## Setting the share of P replaced by Sb to obtain a given mean nearest-neighbour distance for AlGaAsP (R3m)

To find where the mean nearest-neighbour distance of AlGaAsP (R3m) equals 2.39 Å within 0.01 Å, we vary the share of P replaced by Sb and calculate each setting with PBEsol in ABINIT 10.8.3. We compute this quantity only at 0, 33.3, 66.7 and 100 %.

A first calculation at 100 % gives 2.51 Å. Because the first run sits at an extreme setting and its value exceeds the target, every remaining candidate lies on one side. The next run uses 66.7 % and yields 2.45 Å.

The straight line through the two most recent points crosses the target at roughly 33 %. Running at 33.3 %, as close as the settings allow, gives 2.42 Å. Moving further, to 0 %, gives 2.39 Å, as the previous step went the right way but stopped short of the target. With this value inside the tolerance around the target of 2.39 Å, the search concludes.